Goal: among 17 crystals that contain magnesium, find one whose density is 4.70 g/cm³ within 0.08 g/cm³. Method: revPBE+D3 calculations in SIESTA 5.4.2, one candidate after another. The table below lists the mean atomic mass of each candidate, which is already known.

| candidate | mean atomic mass (u) |
|---|---|
| MgSiAs2 (I-42d) | 50.6 |
| MgZnTe2 (P-4m2) | 86.2 |
| MgSiN2 (I-42d) | 20.1 |
| MgAgP (Pnma) | 54.4 |
| MgZnO2 (Pmn2_1) | 30.4 |
| Mg6Te2SeS3 (P31m) | 48.0 |
| Mg3Cd4HgSe8 (Pm) | 84.7 |
| Mg2Zn3Te4Se (Imm2) | 83.4 |
| MgCd2Te2Se (P3m1) | 97.2 |
| MgSiO3 (R32) | 20.1 |
| MgZnO2 (P3m1) | 30.4 |
| MgSnO2 (P4/nmm) | 43.8 |
| Mg6ZnCdO8 (Cmmm) | 28.2 |
| MgCdI4 (P2_1/m) | 107.4 |
| MgZnSi2O6 (R3) | 24.2 |
| Mg2CdHgI8 (Pm) | 114.7 |
| MgHg2Te2Se (P3m1) | 126.6 |

Among crystals that contain magnesium, a higher mean atomic mass mostly goes with a higher density, as earlier results show. We use this to choose among the candidates.

Starting with Mg2Zn3Te4Se, we obtain 4.80 g/cm³. This is too high, so the next candidate should have a lower mean atomic mass. We take MgAgP, whose mean atomic mass is 54.4 u. It gives 5.13 g/cm³. For MgAgP, the value went the wrong way, contrary to the rule of thumb. This shows that the mean atomic mass is not the only factor. We continue. To lower the result, we choose a lower mean atomic mass. The candidate MgZnO2 (Pmn2_1) (30.4 u) gives 4.07 g/cm³. Linear estimate: a mean atomic mass of about 44.7 u. Nearest candidate left: MgSnO2, with 43.8 u. Result: 4.78 g/cm³. The result lies within the tolerance around the target, which makes this crystal the answer to the search.